Calculations with PBEsol in GPAW were used to determine at which strain along [11-20] under uniaxial stress the mean nearest-neighbour distance of MgZnO2 (P3m1) comes to 1.975 Å, within 0.001 Å. Runs are available at -3, -1.5, 0, +1.5 and +3 % and at no other settings, which means the setting in question can only be one of these.

A first calculation at -1.5 % yields 1.969 Å.

It is known that stretching a crystal usually moves its atoms apart. With the current value too low, this pointed the search toward +1.5 %, and the run there gave 1.975 Å.

With 1.975 Å at +1.5 %, the target of 1.975 Å is met, after two runs in total.